The aim is a lattice parameter a of 3.608 Å (tolerance 0.002 Å) for VCo2NiSi2 (Pmn2_1), to be reached by varying the pressure. Calculations use PBE in VASP 6.6.1. The accessible settings are restricted to 0, 2, 4 and 6 GPa.

We start at 0 GPa and obtain 3.631 Å. 4 GPa is chosen next because the value is too high and pressure usually shortens the lattice parameters. This run gives 3.613 Å. The last two results, joined by a straight line, meet the target at roughly 5.1 GPa. At 6 GPa, the nearest setting, the calculation yields 3.605 Å. The search ends without a matching setting. Adjacent settings 4 GPa and 6 GPa bracket the target of 3.608 Å, yet both miss the tolerance. The nearer result belongs to 6 GPa (3.605 Å), and interpolation gives an estimate of about 5.2 GPa.